A target elastic constant C11 among crystals of space group Pm-3m

The aim is to find which of 10 crystals of space group Pm-3m has an elastic constant C11 of 475.7 GPa, within 20.0 GPa. The elastic constant C11 is calculated for one candidate at a time with PET-OMAD-S in UPET 0.3.1. Earlier calculations give the following values of volume per atom for the candidates.

```
candidate  volume per atom (Å³)
Ta3InC                     15.8
Lu3InN                     19.9
Nb3MoN4                    10.4
HfTi3CN3                   10.0
Sc3GaO                     15.9
Nb4C3N                     10.9
Ti3InGe                    20.4
Sc3AlC                     17.8
Lu3ZrN4                    12.4
GaCd3N                     18.7
```

Among crystals of space group Pm-3m, a larger volume per atom has mostly come with a lower elastic constant C11 in earlier results. The search used this to decide which candidate to try. We start with Lu3InN, which gives an elastic constant C11 of 187.5 GPa. Since the value is too low, the next candidate is Lu3ZrN4, with a smaller volume per atom of 12.4 Å³. Its result is 435.3 GPa. From a straight line through the last two results, the target should lie at a volume per atom of about 11.2 Å³. Nb4C3N, at 10.9 Å³, is the nearest of those left and gives 569.4 GPa. From the results so far and the rule that guided the search, the wanted crystal should have a volume per atom between 10.9 Å³ and 12.4 Å³. None of the untried candidates lies in this range. The closest result was that of Lu3ZrN4, with 435.3 GPa.